I looked for the biaxial strain in the (10-10) plane at which the density of Ta2Co9W (R3m) hits 12.270 g/cm³ (tolerance 0.010 g/cm³), using MACE-MPA-0 in MACE 0.3.16. Runs are only available at 0, +0.5, +1 and +1.5 %.

First run at +1.5 %, result 12.190 g/cm³. Since stretching a crystal usually lowers its density and the value so far is too low, +0.5 % is the next setting to try. It gives 12.340 g/cm³.

A linear estimate from the last two runs points to about +0.97 %, so I ran the nearest setting, +1 %: 12.264 g/cm³. That is close enough, so the search stops after three runs.